**Crystals of space group R3m with a given density**

For 13 crystals of space group R3m, the question is which one has a density of 3.8 g/cm³ within 0.2 g/cm³. Runs use PBEsol with Quantum ESPRESSO, one crystal at a time. The candidates and their mean atomic masses, known in advance:

```
candidate    mean atomic mass (u)
CdPbTeSe                      132
Al2CoNi                        43
LiAlSe2                        48
KTiPI                          61
ZnBe3Se2S2                     39
NaAsCO                         31
Ga5As3P2                       64
Ti2MnCoSb2                     76
NaTiIN                         53
Hg5Se4S                       135
GaAuNCl                        79
Si3Ge2Sn2C3                    50
LaCuNCl                        63
```

Among crystals of space group R3m, a higher mean atomic mass has mostly gone with a higher density in earlier results. The choice of the next candidate relies on this, within crystals of space group R3m only. First candidate: NaAsCO, giving 1.7 g/cm³. The result falls short of the target. Next is Ga5As3P2, whose mean atomic mass is higher at 64 u, and it gives 4.9 g/cm³. A linear estimate through the last two points gives a mean atomic mass of about 53 u, so NaTiIN, at 53 u, is next. It yields 4.9 g/cm³. This is too high, so a crystal with a lower mean atomic mass is next: ZnBe3Se2S2, with 39 u. It gives 3.9 g/cm³. This matches the target of 3.8 g/cm³ within the tolerance, so the crystal is the one looked for.